The aim is to find, among 10 crystals that contain scandium, a crystal with a formation energy of -2.2835 eV/atom, to within 0.1000 eV/atom. Each candidate is calculated in turn with r2SCAN in VASP. The table below lists the mean nearest-neighbour distance of every candidate, taken from earlier calculations.

| candidate | structure | mean nearest-neighbour distance (Å) |
|---|---|---|
| Sc3MnS4 | Pm-3m | 2.603 |
| ScGaO3 | R-3 | 2.001 |
| ScBiO3 | cubic perovskite | 2.191 |
| ScAsO4 | I-4 | 1.731 |
| Sc2Ge2Te3S2 | Cm | 2.621 |
| ScAl2InAs4 | P4/mmm | 2.713 |
| ScTa2InO8 | Cm | 1.959 |
| LaSc3 | Fm-3m | 3.303 |
| ScTe | NiAs type | 2.954 |
| Sc2ZnSnN4 | Pm | 2.056 |

Within crystals that contain scandium, earlier results link a larger mean nearest-neighbour distance to a higher formation energy in most cases. I let this steer the search.

The search begins with Sc2ZnSnN4, with a formation energy of -0.9856 eV/atom. That is too high, so I turn to a crystal with a smaller mean nearest-neighbour distance: ScAsO4, at 1.731 Å. It gives -2.3495 eV/atom. At -2.3495 eV/atom, ScAsO4 meets the target of -2.2835 eV/atom, after two runs.